Using PET-OMAD-S in UPET, we looked for the biaxial strain in the (001) plane at which the in-plane stress of ZrHfO4 (Pmmn) comes to −6.9 GPa, allowing a deviation of 0.9 GPa. Calculations are available only at -1.5, -0.75, +0.75 and +1.5 %, so the answer is limited to these settings.

The first run, at −1.5 %, gives −8.8 GPa. The value so far is too low, and since more stretching needs more tensile stress, the next run moved to +0.75 %, which gave 4.1 GPa. Between −1.5 % and +0.75 % the value passes the target, so −0.75 % is chosen next. The result is −4.2 GPa. Between the neighbouring settings −1.5 % and −0.75 % the result crosses the target of −6.9 GPa, but neither lies within the tolerance, so no available setting fits. Of the two, −1.5 % comes closest with −8.8 GPa, and a linear estimate puts the target at about −1.19 %.